The biaxial strain in the (001) plane is varied until the volume per atom of Ga3AsPN (Cm) equals 18.004 Å³ to within 0.040 Å³. Each run is a calculation with PET-MAD-S 1.6 in UPET 0.3.1. Calculations are available only at the following settings: -2, -1, 0, +1 and +2 %.

A first calculation is carried out at 0 %. It gives 17.568 Å³. The present value is too low. As stretching a crystal usually gives it more volume, the appropriate next setting is +2 %. The calculation at this setting gives 18.005 Å³. The result matches the target within the tolerance, and the workflow stops after two runs.